## Strain along [100] under uniaxial stress required for a target volume per atom in TiTaC2 (Pmmn)

To find at which strain along [100] under uniaxial stress the volume per atom of TiTaC2 (Pmmn) comes to 10.76 Å³, within 0.01 Å³, we ran calculations with MACE-MPA-0 in MACE 0.3.16. The available settings are limited to 0, +0.8, +1.6 and +2.4 %, and no runs are possible between or beyond them.

At 0 %, the first calculation gives 10.66 Å³. With the result too low, the choice of the next setting follows from the fact that stretching a crystal usually gives it more volume. Running +0.8 % gives 10.71 Å³. Drawing a straight line through the last two results gives about +1.60 % for the target. The closest setting that can be run is +1.6 %. It gives 10.76 Å³. At +1.6 %, the result is 10.76 Å³, which meets the target. The search took three runs.